Adjusting the biaxial strain in the (100) plane to set the minimum direct gap of MgB2H8 (P4_2nm)

We sought the biaxial strain in the (100) plane at which the minimum direct gap of MgB2H8 (P4_2nm) reaches 6.646 eV, within 0.004 eV, using HSE06@PBE calculations in GPAW. The crystal structures used in these calculations had previously been relaxed at the r2SCAN level. Runs can be carried out only at -1, -0.5, 0, +0.5 and +1 %, with no intermediate settings.

Starting at 0 %, we obtain 6.627 eV. With the value below the target and only one point available, we added a run at +0.5 %, which yields 6.648 eV.

With this result inside the tolerance, the search stops, having taken two runs in total. An exact value of 6.646 eV would correspond, by interpolation, to about +0.452 %.